Looking through bromine-doped crystals for a given substitution energy

This entry searches 15 bromine-doped crystals for one with a substitution energy of -0.379 eV, allowing 0.050 eV. I calculate candidates in turn with rVV10, using the unnamed plane-wave code.

The following table shows the distance to the site's neighbours of the candidates, as obtained in earlier calculations.

| candidate | crystal structure | defect | mean distance to neighbours (Å) |
|---|---|---|---|
| TiMo3Te2Se6 | Imm2 | Br-doped, cell of 24 atoms | 2.6324 |
| GeS2 | P4_2/nmc | Br-doped, cell of 24 atoms | 2.5871 |
| BeCl2 | Ibam | Br-doped, cell of 30 atoms | 2.2033 |
| Bi2Sb2Te3Se3 | R3m | Br-doped, cell of 40 atoms | 3.0609 |
| Pt2Sn3S10 | C2/m | Br-doped, cell of 45 atoms | 2.9013 |
| TiS2 | CdI2 type | Br-doped, cell of 27 atoms | 2.7167 |
| PdPt5Se12 | C2/m | Br-doped, cell of 36 atoms | 2.7771 |
| ZrI2Cl2 | P2/c | Br-doped, cell of 30 atoms | 2.7602 |
| Sn2Sb2Te4S | P-3m1 | Br-doped, cell of 36 atoms | 3.2738 |
| VSe2 | CdI2 type | Br-doped, cell of 27 atoms | 2.7017 |
| Ge4SnTe4S | R3m | Br-doped, cell of 30 atoms | 3.0369 |
| Mo4Te4Se3S | P3m1 | Br-doped, cell of 36 atoms | 2.6596 |
| Ge3SnSe3S | Pm | Br-doped, cell of 32 atoms | 2.9760 |
| TaW3Te4Se4 | P3m1 | Br-doped, cell of 36 atoms | 2.6847 |
| SiS2 | CdI2 type | Br-doped, cell of 54 atoms | 2.6839 |

For bromine-doped crystals, those whose distance to the site's neighbours is larger have mostly had a substitution energy that is lower, according to earlier results. That guides which candidate comes next.

Starting with Br-doped BeCl2, the substitution energy is 0.553 eV. That is too high, so the next candidate should have a larger distance to the site's neighbours: Br-doped ZrI2Cl2, with 2.7602 Å. It gives 0.430 eV. The result is above the target. I turn to a crystal with a larger distance to the site's neighbours, Br-doped Sn2Sb2Te4S (3.2738 Å), which gives -0.584 eV. The last two results, on a straight line, call for a distance to the site's neighbours near 3.1700 Å. Br-doped Bi2Sb2Te3Se3 comes closest with 3.0609 Å and gives -0.346 eV. With this, the crystal that meets the target of -0.379 eV is found, and the search ends.